Runs with EAM in LAMMPS were made to find the strain along [100] under uniaxial stress at which Re7W (Pmmm) had a volume per atom of 15.027 Å³, within 0.010 Å³. Runs were possible only at the following settings: -1.5, 0, +1.5 and +3 %.

The search began at +3 %, which gave 15.098 Å³. The run left the value too high. As stretching a crystal usually gives it more volume, the setting was moved to 0 %, and the result was 14.938 Å³. Following a straight line through the last two points, the target was expected at about +1.7 %. The next run, at +1.5 %, gave 15.024 Å³. The tolerance was met at this point, and the search ended.